Crystals of space group I-4m2: identification of a crystal with a specified formation energy

Which of 9 crystals of space group I-4m2 has a formation energy of −0.3064 eV/atom, within 0.0400 eV/atom? The formation energy is calculated with r2SCAN in VASP, one candidate at a time. The table below lists the volume per atom for each candidate, as obtained in earlier calculations.

```
candidate  volume per atom (Å³)
Ge5Pb                      25.6
SnAs2Se4                   24.4
Lu2VAsS8                   23.6
GeSb2S4                    23.0
Ga3SbAs2                   24.7
AlIn2Sb3                   33.2
Sn4TeSeS2                  27.3
Ti2Mo2CN                   12.7
ZrGeO4                     12.4
```

For crystals of space group I-4m2, a larger volume per atom has mostly been found together with a higher formation energy in earlier results. The next candidate was selected on this basis. The search begins with ZrGeO4, which gives −2.6877 eV/atom. Below target, hence a candidate with a larger volume per atom: AlIn2Sb3 (volume per atom 33.2 Å³) gives −0.2344 eV/atom. To bring the value down, Sn4TeSeS2 is calculated (volume per atom 27.3 Å³, smaller): −0.3174 eV/atom. The crystal sought is therefore this one. No further candidates were examined.